**Target minimum direct gap in crystals that contain oxygen**

Using PBE+D3 in GPAW, the minimum direct gap is calculated for candidates from 13 crystals that contain oxygen in turn until one lies within 0.10 eV of 1.19 eV. Geometries come from a prior relaxation with PBE+D3(BJ). The mean atomic mass is already known for every candidate and is listed below.

\begin{tabular}{lrr}
\hline
candidate & structure & mean atomic mass (u) \\
\hline
MgSnO2 & Cm & 43.8 \\
CdSn3O4 & P4mm & 66.6 \\
CuAuO4F2 & C2 & 45.3 \\
Hg2SiO4 & Fddd & 70.5 \\
As2O3 & P2\_1/c & 39.6 \\
MgSn3O4 & Cm & 55.6 \\
MgSn5O6 & P4mm & 59.5 \\
In2BrClO2 & Pmm2 & 62.8 \\
MgH2O2 & P-3m1 & 11.7 \\
ZnSnO2 & Cm & 54.0 \\
MgZnH4O4 & C2/m & 15.8 \\
Zn3CdSn2O6 & Pmm2 & 53.5 \\
MgZnH4O4 & P2/m & 15.8 \\
\hline
\end{tabular}

The candidates are crystals that contain oxygen. For such crystals that contain oxygen, earlier results link a higher mean atomic mass with a smaller minimum direct gap in most cases. The choice relies on this link.

1. For the first candidate, MgSn5O6, the minimum direct gap comes out as 1.54 eV.
2. The result is too high, so the next candidate has a higher mean atomic mass: CdSn3O4, at 66.6 u. It gives 1.20 eV.

This crystal meets the target, which ends the search.